We seek a crystal among 14 crystals that contain zinc with an effective electron mass of 0.053 mₑ, within 0.005 mₑ. The effective electron mass is computed for one candidate at a time. The calculations use PBEsol in VASP.

The band gap of every candidate is known from earlier calculations. It is shown below.

```
candidate,structure,band gap (eV)
CaZn3SeS3,P3m1,1.66
Zn4CdSeS4,Cm,1.52
ZnCd2Hg2S5,Imm2,0.41
MgZn3Te4,P-43m,1.33
Zn3Cd2Te5,R3m,0.76
ZnGaInSe4,I-4,1.11
Zn2Cd2TeSe3,P3m1,0.45
MgZn5S6,P3m1,2.15
Zn4Te3Se,Pmm2,0.99
MgZn3Cd2O6,R3,0.61
Zn3HgS4,P6_3mc,1.26
Zn4Sn4SbP7,P1,0.32
ZnCd2S3,P3m1,1.14
LiZnPO4,I-4,4.18
```

For crystals that contain zinc, band gaps and effective electron masses mostly rise together in earlier results. So a larger band gap points to a larger effective electron mass. The choice follows this rule.

We start with Zn2Cd2TeSe3. The result is 0.066 mₑ.

This is too high. So a crystal with a smaller band gap comes next. That is Zn4Sn4SbP7, with a band gap of 0.32 eV. It gives 0.053 mₑ.

This crystal fits. The search is complete after two runs.